## A target ionisation energy among films that contain oxygen

The task is to find, among 10 films that contain oxygen, a crystal whose ionisation energy is 6.90 eV within 0.20 eV. The calculations use PBEsol in GPAW. They are done one candidate at a time. For each candidate, earlier calculations provide the band gap. These values are collected below.

```
candidate      crystal structure                    film  band gap (eV)
TaAlO4(001)                 P2/c                   9.8 Å            3.0
AgO(001)                  I4_1/a                  11.5 Å            0.3
Al2SiO5(001)                Cmcm                   9.1 Å            5.1
KClO4(001)                  Pnma                   7.3 Å            5.7
NaLaO2(11-20)               R-3m                   5.5 Å            1.8
PbSO3(001)                  Pnma                  13.5 Å            3.4
RbTlO(100)                P4/nmm                   5.1 Å            1.3
ZrO2(101)                      –  15 Å, O at the surface            3.6
Sb2O3(001)                  Pccn                   8.1 Å            2.1
PbGeO3(001)                 C2/m                   6.7 Å            1.9
```

The trend holds within films that contain oxygen. Earlier results link a larger band gap to a higher ionisation energy in most cases. So the band gap guides the choice. We start with Sb2O3(001). The result is 5.79 eV. Below the target, so we move to a larger band gap. PbSO3(001) (3.4 eV) yields 6.09 eV. The result is too low. ZrO2(101) has a larger band gap, namely 3.6 eV. It comes out at 6.83 eV. This is the crystal we wanted. No further candidates are needed.